Using SevenNet and SevenNet-0, a series of runs was performed on TaNbAl2N4O2 (P1) to locate the share of N replaced by C at which its lattice parameter c equals 5.886 Å within 0.005 Å. The available settings are limited to 0, 6.25, 12.5 and 25 %.

The value obtained at 6.25 %, the starting point, is 5.857 Å. A second run at 12.5 % is needed to find the direction, since the value so far is too low. It returns 5.876 Å. Since the last change was in the correct direction but insufficient, 25 % is tried next and yields 5.902 Å. The search ends without a setting that satisfies the tolerance. The target, 5.886 Å, falls between the results for the adjacent settings 12.5 % and 25 %. Of these, 12.5 % comes closest, giving 5.876 Å. Interpolating linearly, the target would be reached at approximately 17.3 %.